Which of 15 films with (110) faces has an ionisation energy of 7.8 eV, within 0.2 eV? The ionisation energy is calculated for one candidate at a time, with PBE+D3(BJ) in CP2K. These calculations start from structures relaxed with a different method, PBE.

The band gap of every candidate is known from earlier calculations. We list them below.

```
candidate         crystal structure                     film  band gap (eV)
SrCa2F6(110)                   Immm                    6.5 Å            6.5
Na6Ca2HgO6(110)                   –   7 Å, Ca at the surface            0.7
Mg2As2O7(110)                  C2/m                    5.2 Å            3.0
Al3PN2(110)                  Cmc2_1                   15.1 Å            2.4
Cs2PbCl6(110)                 Fm-3m                    7.7 Å            1.8
CsKSnCl6(110)                 F-43m                    3.7 Å            2.9
Tl2AsP(110)                       –    9 Å, P at the surface            0.4
Ba2S3(110)                   I4_1md                    8.6 Å            2.1
AgGaS2(110)                   I-42d                    8.2 Å            1.6
CsH(110)                  CsCl type                   21.8 Å            2.2
SiO2(110)                    C222_1                    4.4 Å            5.8
Li5Zn7In2P7(110)                  –  14 Å, In at the surface            0.8
Na6Cu2HgO6(110)                   –   7 Å, Cu at the surface            0.3
GaSb(110)               zinc blende                    8.8 Å            0.5
Li5Zn7Cu2P7(110)                  –  14 Å, Cu at the surface            0.6
```

Among films with (110) faces, a larger band gap mostly goes with a higher ionisation energy. This follows from earlier results and guides the search.

1. The first candidate is Tl2AsP(110). Its ionisation energy comes out at 4.9 eV.
2. The result is below the target. The next choice is Mg2As2O7(110), with a larger band gap of 3.0 eV. It gives 7.7 eV.

Mg2As2O7(110) gives 7.7 eV and meets the target. The search took two runs.